Among 15 crystals of four elements, the search looks for a Debye temperature of 438.6 K, allowing 10.0 K. Each candidate is calculated separately with MACE-MPA-0 in MACE.

From earlier calculations, the mean nearest-neighbour distance is known for each candidate. The values are:

| candidate | structure | mean nearest-neighbour distance (Å) |
|---|---|---|
| LaYNb2O8 | P2 | 2.005 |
| Ba2SrTi3O9 | P3m1 | 2.055 |
| MnCd2SiO6 | Fm-3m | 1.972 |
| LuGa2InO6 | Cm | 1.959 |
| HfTiCN | P4mm | 2.183 |
| Al3BP2N2 | P-4m2 | 1.966 |
| Ga2In2SbP3 | Cmm2 | 2.501 |
| MgAl4HgO8 | F-43m | 1.967 |
| TiCoCuPt | Pmmm | 2.602 |
| LiAgIr2O6 | R3 | 2.005 |
| Mg2Zn2CdTe5 | Imm2 | 2.761 |
| AlB3Sb2As2 | Pm | 2.223 |
| Sr2ZrHfP4 | Imma | 2.747 |
| NiPd3Si2Ge2 | Pm | 2.421 |
| Lu2MgHfO6 | R3 | 2.091 |

Earlier results for crystals of four elements show that those with a larger mean nearest-neighbour distance mostly have a lower Debye temperature. This guides the choice of candidates. The first candidate is TiCoCuPt. Its Debye temperature comes out as 401.1 K. Below target, so the next candidate is Ga2In2SbP3, with a smaller mean nearest-neighbour distance of 2.501 Å. It gives 278.4 K. Ga2In2SbP3 moved the value away from the target. The mean nearest-neighbour distance is therefore not the only factor, and the search continues. Since the value is below the target, the search moves to a smaller mean nearest-neighbour distance. Lu2MgHfO6, at 2.091 Å, yields 419.8 K. A straight line through the two latest results gives a mean nearest-neighbour distance of about 2.036 Å. Ba2SrTi3O9 comes nearest with 2.055 Å, and its result is 442.1 K. This matches 438.6 K within the tolerance. The search ends here.